At which strain along [001] under uniaxial stress does the uniaxial stress of CdS (zinc blende) come to -0.12 GPa, within 0.02 GPa? This was answered with LAK calculations in VASP. Runs were possible only at -1, -0.5, +0.5 and +1 %.

The search started at -1 %, which gave -0.21 GPa. The last value came out too low. As more stretching needs more tensile stress, the appropriate side was clear, and +0.5 % produced 0.12 GPa.

A linear estimate from the last two runs put the target near -0.59 %. The run at -0.5 %, the closest setting available, gave -0.11 GPa. This was close enough to -0.12 GPa to end the search. In total it took three runs.

For reference, each run is listed below in order of execution.

| strain (%) | uniaxial stress (GPa) |
|---|---|
| -1 | -0.21 |
| 0.5 | 0.12 |
| -0.5 | -0.11 |